**The ionisation energy of Ge2SeS (single layer) as a function of biaxial strain in its plane, with a search for a target value**

At which biaxial strain in its plane does the ionisation energy of Ge2SeS (single layer) reach 4.23 eV, within 0.03 eV? I answer this with PBEsol calculations in Quantum ESPRESSO. I can give results for -1.2, 0, +1.2 and +2.4 % only, since these are the settings at which runs are possible.

I start at +2.4 %, which gives 4.80 eV. At the extreme setting used first, the computed value is too high. The remaining settings lie on a single side, and 0 % is taken next. It gives 4.42 eV. A linear estimate from the last two runs puts the target near −1.2 %, so I run at −1.2 %, the closest available setting. It gives 4.21 eV. It meets the target of 4.23 eV within the tolerance, so I made no further runs.